Our target is a density of 4.477 g/cm³ for BN (zinc blende), within 0.090 g/cm³. We vary the share of N replaced by As and calculate each setting with LDA in VASP. We restrict the search to 0, 25, 50, 75 and 100 %, since the setup allows runs at these settings only.

We start at 50 % and get 4.952 g/cm³. We are above the target, but one result cannot show the direction. A second run at 0 % gives 3.577 g/cm³. A straight line through the last two runs reaches the target at about 33 %. The nearest available setting is 25 %, and it gives 4.416 g/cm³. That meets the tolerance, and the search for 4.477 g/cm³ ends here.